The question addressed by these PET-OMAD-S calculations in UPET 0.3.1 is at which biaxial strain in the (001) plane the density of CsKH2F4 (I422) equals 3.19 g/cm³, within a tolerance of 0.01 g/cm³. Runs can be performed at -1.5, -0.75, 0, +0.75 and +1.5 %, and at no settings in between.

Starting from 0 %, the first result is 3.22 g/cm³.

At this point the result is too high. It is known that stretching a crystal usually lowers its density. This points the search toward +0.75 %, where the value is 3.19 g/cm³. Since this falls within the tolerance, the search is finished.